For Ga4In2Se3S3 (single layer), the strain along a shortest lattice vector under uniaxial stress is sought at which the band gap equals 1.69 eV to within 0.03 eV. The band gap is calculated with PBEsol using VASP. Calculations could be carried out only at the following settings: 0, +1.5, +3 and +6 %.

The initial run at 0 % returned 1.96 eV. Because the first run was made at the extreme setting and its result was too high, the search can proceed in one direction only. The run at +1.5 % followed and gave 1.83 eV. The last two results, joined by a straight line, indicate roughly +3.1 %. At +3 %, the closest setting, the result was 1.70 eV. This result falls within the accepted tolerance around the target of 1.69 eV. No further setting was tested.